Arsenic-doped crystals: a search by change in volume per atom

We look for a crystal with a change in volume per atom of 4.904 %, allowing 0.080 %. There are 11 candidates, all arsenic-doped crystals. The calculations use PBEsol in CP2K, one candidate at a time.

The distance to the site's neighbours of every candidate is known from earlier calculations. Here they are.

```
candidate	crystal structure	defect	mean distance to neighbours (Å)
InSb	zinc blende	As-doped, cell of 32 atoms	2.6957
VAg3Te4	P-43m	As-doped, cell of 32 atoms	2.4893
InCdSbTe	R3m	As-doped, cell of 28 atoms	2.6711
SnPbTeS	R3m	As-doped, cell of 28 atoms	2.9913
Bi	R-3m	As-doped, cell of 32 atoms	3.1720
Si7Ge	P-42m	As-doped, −2.25% biaxial strain in the (001) plane, cell of 32 atoms	2.4150
Ba3ZnN2O	P4/mmm	As-doped, cell of 28 atoms	2.2019
PbS2	I4/mcm	As-doped, cell of 24 atoms	2.2695
Si2Ge3Sn	P3m1	As-doped, cell of 24 atoms	2.5113
Ge	Ia-3	As-doped, cell of 32 atoms	2.5582
Hf2Ge	I4/mcm	As-doped, cell of 24 atoms	2.7894
```

For arsenic-doped crystals, those with a larger distance to the site's neighbours mostly have a smaller change in volume per atom. This guides the choice.

1. The calculation for As-doped Bi comes first. It gives a change in volume per atom of -1.156 %.
2. Too low. Next is As-doped PbS2, whose distance to the site's neighbours is smaller (2.2695 Å). The result is 0.494 %.
3. This is too low, so we need a smaller distance to the site's neighbours. As-doped Ba3ZnN2O has 2.2019 Å. Its result is 4.891 %.

The result meets 4.904 %. This is the crystal we sought, found after three runs.